## Selection by band gap within crystals of space group P4mm

A search was undertaken among 10 crystals of space group P4mm for a band gap of 1.8 eV, within 0.1 eV. Candidates are treated individually, with PBE in GPAW 26.7.0. Prior to these calculations, the crystal structures had been relaxed with PBEsol.

The table below gives the known mean atomic mass for every candidate.

| candidate | mean atomic mass (u) |
|---|---|
| BaSrTiSnO6 | 48.75 |
| Fe3CoPt | 84.31 |
| AlCoNiRe | 82.70 |
| Ba2ZrTiO6 | 50.97 |
| LiGa3Tl3Bi | 129.78 |
| MnFeNiPt | 91.14 |
| Mg2ZrTiO6 | 28.37 |
| SrTiSnPbO6 | 55.74 |
| Sr2ZrTiO6 | 41.03 |
| Ca2ZrTiO6 | 31.52 |

Earlier results for crystals of space group P4mm show that those with a higher mean atomic mass mostly have a smaller band gap, and this guides the choice of candidates.

The search started from LiGa3Tl3Bi, for which the calculated band gap is 0.0 eV. The result lies below the target. Accordingly, MnFeNiPt was selected, whose mean atomic mass of 91.14 u is lower. Its calculation yielded 0.0 eV. Because the result is too low, a candidate with a lower mean atomic mass followed, namely BaSrTiSnO6 with 48.75 u. The calculated value is 2.0 eV. A straight line through the last two results places the target at a mean atomic mass of about 52.99 u. Of the remaining candidates, Ba2ZrTiO6 comes nearest, at 50.97 u, and it gave 2.4 eV. For Ba2ZrTiO6, the rule of thumb did not hold: the result moved away from the target. Evidently more than the mean atomic mass is involved, and the search proceeds. As the value is too high, the search moved to a higher mean atomic mass, taking SrTiSnPbO6 (55.74 u). The outcome was 1.8 eV. This crystal meets the requirement, and the search is accordingly closed.